We looked for the share of Zn replaced by Cd at which Zn5Te2Se2S (Cm) has a lattice parameter a of 13.596 Å, to within 0.030 Å, using Stillinger-Weber in LAMMPS. Calculations could be set up at 0, 20, 60 and 80 % and at no other settings.

We started at 80 %, which gave 14.230 Å. After the first run at the end of the range gave too high a value, the only settings left were on one side of it. We ran 60 % next. The result was 14.041 Å. The last two runs, joined by a straight line, pointed to about 13 %. The next run was at 20 %, the nearest available setting, and gave 13.769 Å. Still short of the target, though moving the right way. We went on to 0 %, which gave 13.609 Å. The target was met at 0 % with 13.609 Å.